For MgZn7S8 (P3m1), we search for the biaxial strain in the (0001) plane that gives a density of 3.665 g/cm³ within 0.007 g/cm³, using MACE-MPA-0 in MACE. For this question, the data set offers runs at 0, +1, +2 and +3 % and nowhere else.

We start at 0 % and obtain 3.718 g/cm³. The value so far is too high. Since stretching a crystal usually lowers its density, the search moves to +2 %, which gives 3.619 g/cm³.

From a linear estimate through the last two points, the target lies near +1.1 %. We take +1 %, the nearest setting, and get 3.668 g/cm³. The target, 3.665 g/cm³, is reached within the tolerance, and the search stops.